Matching a prescribed formation energy within a set of crystals of space group P-3m1 that contain silicon

The question here is which of 11 crystals of space group P-3m1 that contain silicon has a formation energy of 0.2186 eV/atom, within 0.0100 eV/atom. The formation energy is calculated for one candidate at a time with PBE in VASP 6.6.1. From earlier calculations, the mean nearest-neighbour distance is available for every candidate. These values appear in the table that follows.

```
candidate    mean nearest-neighbour distance (Å)
K2Si2Ge2O7                                  1.88
Pd2Si3                                      2.49
NiRu2Si6                                    2.40
HfTaIn2Si2                                  2.74
SrTi2Si2                                    2.72
Ni2Si3                                      2.34
Hf3Mo3Si2C4                                 2.27
Pt2Si3                                      2.49
FeCoSi                                      2.40
Mg2ZrHfSi2                                  2.73
YAl2Si2                                     2.60
```

Earlier results for crystals of space group P-3m1 that contain silicon show that those with a larger mean nearest-neighbour distance mostly have a higher formation energy. This guides the choice among the candidates.

1. A first calculation for K2Si2Ge2O7 yields -2.2027 eV/atom.
2. With the value too low, HfTaIn2Si2 follows, having a larger mean nearest-neighbour distance of 2.74 Å. It gives 0.2190 eV/atom.

The tolerance is satisfied, which identifies this crystal as the one the search was looking for.